## A crystal with a given effective hole mass among crystals that contain chlorine

Calculations with PBE in Quantum ESPRESSO are run on 13 crystals that contain chlorine, one after the other, until one has an effective hole mass of 1.537 mₑ within 0.050 mₑ. For each candidate, the band gap from earlier calculations is shown in the table.

| candidate | band gap (eV) |
|---|---|
| BaSrCl4 (P4/mmm) | 5.1 |
| Al2PCl (Pmn2_1) | 0.6 |
| AgCl (rock salt) | 0.9 |
| CuAgCl2 (R3m) | 0.3 |
| K3TlCl4 (Pm-3m) | 3.5 |
| Rb2BrCl (P4mm) | 4.0 |
| Tl2BrCl (P4mm) | 2.0 |
| PbBrCl (Cmmm) | 2.7 |
| LaTeCl (Pnma) | 0.9 |
| BaSrCl2F2 (Imma) | 5.7 |
| Li8H6BrClO6 (Pm) | 4.6 |
| CsGeCl3 (R3m) | 2.1 |
| Rb4Br3Cl (Pm-3m) | 4.3 |

For crystals that contain chlorine, a larger band gap mostly goes with a larger effective hole mass. The choice of candidate follows this.

First candidate: Rb4Br3Cl. Result: 1.591 mₑ. Too high. Next is K3TlCl4, whose band gap is smaller at 3.5 eV. The result is 0.464 mₑ. The result falls short of the target. We move to Rb2BrCl, with a larger band gap of 4.0 eV, and get 1.529 mₑ. Rb2BrCl satisfies the target with 1.529 mₑ. The search ends after three runs.